A target mean nearest-neighbour distance among crystals of space group P6/mmm that contain platinum

This section searches 11 crystals of space group P6/mmm that contain platinum for a mean nearest-neighbour distance of 2.76 Å within 0.01 Å. Each candidate is calculated in turn with PBEsol in VASP 6.6.1. We start from the known mean atomic mass of the candidates, listed below.

| candidate | mean atomic mass (u) |
|---|---|
| BaPt5 | 185.46 |
| ScPt5 | 170.06 |
| CaPt5 | 169.25 |
| LuPt5 | 191.73 |
| LaPt3B | 146.99 |
| NaPt3B | 123.81 |
| LaPt5 | 185.72 |
| YPt5 | 177.38 |
| NdPt5 | 186.61 |
| La2Al3Ga3Pt4 | 112.35 |
| CaHfPt10 | 180.78 |

Among crystals of space group P6/mmm that contain platinum, a higher mean atomic mass mostly goes with a larger mean nearest-neighbour distance, according to earlier results. The search uses this to pick the next candidate.

1. We calculate YPt5 first and obtain 2.72 Å.
2. The value falls short of the target, so we move to BaPt5, whose mean atomic mass of 185.46 u is higher. It gives 2.76 Å.

The value lies within the tolerance, so this is the crystal in question and no further candidates need checking.